## HfSiO4 (I4_1/amd): finding the biaxial strain in the (001) plane that gives the wanted volume per atom

The task is to find the biaxial strain in the (001) plane that brings the volume per atom of HfSiO4 (I4_1/amd) to 11.323 Å³, within 0.020 Å³. Calculations with MACE-MPA-0+D3(BJ) in MACE 0.3.16 answer it. At present the workflow accepts just the settings 0, +1, +2 and +3 %.

The first result is 10.848 Å³, at 0 %. The result so far is too low. Since stretching a crystal usually gives it more volume, the search moves to +2 %, which gives 11.165 Å³. By a linear estimate, the target lies at about +3.0 %. The run at +3 %, the nearest available setting, gives 11.330 Å³. This falls within the tolerance, which completes the search in three runs.